**Selecting from crystals of three elements by longitudinal speed of sound**

We search among 13 crystals of three elements for one with a longitudinal speed of sound of 6.66 km/s within 0.20 km/s, computing one candidate at a time with LDA in Quantum ESPRESSO 7.5.

Before the search starts, we list the mean nearest-neighbour distance of each candidate from earlier calculations.

```json
[
  {"candidate": "LiCo2Ge", "structure": "Heusler", "mean nearest-neighbour distance (Å)": 2.363},
  {"candidate": "LiAlGe", "structure": "half-Heusler", "mean nearest-neighbour distance (Å)": 2.549},
  {"candidate": "Al2AsP", "structure": "P-4m2", "mean nearest-neighbour distance (Å)": 2.382},
  {"candidate": "NbAlO4", "structure": "C2/c", "mean nearest-neighbour distance (Å)": 1.842},
  {"candidate": "LaSn2Pb", "structure": "P4/mmm", "mean nearest-neighbour distance (Å)": 3.349},
  {"candidate": "BaZrO3", "structure": "cubic perovskite", "mean nearest-neighbour distance (Å)": 2.249},
  {"candidate": "TiPdGe", "structure": "half-Heusler", "mean nearest-neighbour distance (Å)": 2.526},
  {"candidate": "Ga2BP3", "structure": "P3m1", "mean nearest-neighbour distance (Å)": 2.140},
  {"candidate": "ZrCO4", "structure": "I4_1/amd", "mean nearest-neighbour distance (Å)": 1.515},
  {"candidate": "LiIn2Ir", "structure": "Heusler", "mean nearest-neighbour distance (Å)": 2.756},
  {"candidate": "MgZn2Se3", "structure": "P3m1", "mean nearest-neighbour distance (Å)": 2.427},
  {"candidate": "SrPb3S4", "structure": "Pm-3m", "mean nearest-neighbour distance (Å)": 2.927},
  {"candidate": "Ba3Zn2Cd", "structure": "P-3m1", "mean nearest-neighbour distance (Å)": 3.417}
]
```

Among crystals of three elements, a larger mean nearest-neighbour distance has mostly gone together with a lower longitudinal speed of sound in earlier results, and the search makes use of this.

The search opens with MgZn2Se3. Its longitudinal speed of sound is 4.47 km/s. Since the result is too low, we go to a smaller mean nearest-neighbour distance: NbAlO4, at 1.842 Å, gives 8.52 km/s. A straight line through the last two results puts the target at a mean nearest-neighbour distance of about 2.111 Å. Among the remaining candidates Ga2BP3 comes nearest (2.140 Å), and it gives 7.01 km/s. A straight line through the two latest results points to a mean nearest-neighbour distance near 2.209 Å. Of the candidates left, BaZrO3 (2.249 Å) fits best. It gives 7.00 km/s. To lower the result, we pick LiCo2Ge, whose mean nearest-neighbour distance is larger at 2.363 Å. The calculation gives 6.52 km/s. That is within the tolerance, so the search has found its crystal.